A screen of crystals of three elements by longitudinal speed of sound

We looked among 12 crystals of three elements for one whose longitudinal speed of sound came to 5.40 km/s, within 0.06 km/s, calculating one candidate after another with EAM in LAMMPS. The table below shows the volume per atom for every candidate, taken from earlier calculations.

```
candidate  structure  volume per atom (Å³)
CoNi2Cu         P2/m                11.168
CoNiPt        P4/nmm                12.022
Fe2Co5Ni      P4/mmm                11.215
Ni2PdPt         P4mm                12.788
CoNiCu2         Cmmm                11.384
TiAlPt4        F-43m                16.341
Co2NiAg         P4mm                12.847
Fe2CoNi5        Pmmm                11.123
Fe2CoPt         Pmm2                11.884
Fe6AgPt       P4/mmm                12.768
AgAuPt2         Pmm2                15.741
NiCuPt          P3m1                12.244
```

For crystals of three elements, earlier results suggested that a larger volume per atom usually meant a lower longitudinal speed of sound, so the search followed that lead. Ni2PdPt was calculated first. Its longitudinal speed of sound came to 4.43 km/s. The result fell short, so a crystal with a smaller volume per atom came next. Fe2CoNi5, at 11.123 Å³, gave 5.36 km/s. This crystal met the target, and the search ended there.